# Searching crystals of space group P2/m for a target volume per atom

Using PBE in VASP 6.6.1, we calculate the volume per atom of 15 crystals of space group P2/m one by one until we find a value within 0.600 Å³ of 13.743 Å³. We already have the mean atomic mass for all candidates, as listed here.

\begin{tabular}{lr}
\hline
candidate & mean atomic mass (u) \\
\hline
Ni3CuAg3AuSn4 & 102.92 \\
NiAgAu2Sn4 & 129.42 \\
NbW3O8 & 64.37 \\
CoNiCu2 & 61.18 \\
Cr2CuS4 & 42.25 \\
Ni2PtSi4Ge & 62.18 \\
VFe2PtSb8 & 110.98 \\
Co2NiPdO4 & 43.37 \\
TaMo7 & 106.57 \\
Sn6Se5S & 94.93 \\
Nb3VO8 & 38.14 \\
GeBiSbTe4 & 130.54 \\
LiMn2AgO4 & 36.09 \\
MnFe2CoPd2 & 73.07 \\
AgAu3Sn4 & 146.70 \\
\hline
\end{tabular}

In earlier results for crystals of space group P2/m, candidates with a higher mean atomic mass mostly showed a larger volume per atom. That trend guides the selection here.

Starting with GeBiSbTe4, we obtain 31.384 Å³. Since the value is too high, the next choice is LiMn2AgO4, whose mean atomic mass of 36.09 u is lower. It yields 11.168 Å³. The last two results, joined by a straight line, indicate a mean atomic mass of about 48.12 u. The next candidate is therefore Co2NiPdO4, whose mean atomic mass of 43.37 u is closest, and the calculation gives 10.133 Å³. With Co2NiPdO4, the value moved further from the target, which the rule of thumb did not predict. Mean atomic mass alone is not enough, so we keep searching. To bring the value up toward the target, we try a higher mean atomic mass. NbW3O8, at 64.37 u, gives 11.482 Å³. According to a straight line through the two most recent results, the target corresponds to a mean atomic mass of about 99.57 u. The candidate closest to this value is Ni3CuAg3AuSn4, with 102.92 u, and it produces 17.971 Å³. A straight line through the last two results suggests a mean atomic mass near 77.80 u. MnFe2CoPd2, at 73.07 u, is the nearest remaining candidate and yields 13.472 Å³. This crystal falls within the tolerance of the target, so the search ends with it.